Among 12 crystals of space group C2, the aim is one with a maximum zone-centre phonon frequency without LO shift of 658.3 cm⁻¹, give or take 40.0 cm⁻¹. The maximum zone-centre phonon frequency without LO shift is calculated with PBE in VASP 6.6.1 for one candidate after another.

Each candidate's volume per atom has been calculated before, and the values are listed below.

```
candidate	volume per atom (Å³)
Si2SnCO8	12.7
SiGe2PbO8	16.4
In2B2SbAs2P	20.8
PdPtF8	13.6
Al2B3Sb5	22.6
Si3SnO8	16.4
HfSnTe2Se2	38.4
SiGe2SnO8	16.4
NaCrP2S7	24.9
Al2In2SbAs2P	27.1
BaNaAgSnSe4	29.9
In4SeS5	23.5
```

Among crystals of space group C2, a larger volume per atom has mostly gone together with a lower maximum zone-centre phonon frequency without LO shift in earlier results, and that pattern guides the search.

To begin, HfSnTe2Se2 is calculated. Its maximum zone-centre phonon frequency without LO shift is 226.3 cm⁻¹. Since the value is below the target, BaNaAgSnSe4 follows, its volume per atom of 29.9 Å³ being smaller. It returns 220.7 cm⁻¹. That result for BaNaAgSnSe4 does not fit the rule of thumb, showing that more than volume per atom is at play. More candidates remain to be tried. To bring the value up, a crystal with a smaller volume per atom is chosen: In2B2SbAs2P, at 20.8 Å³. It gives 623.7 cm⁻¹. This is the crystal the search was looking for, found after three runs.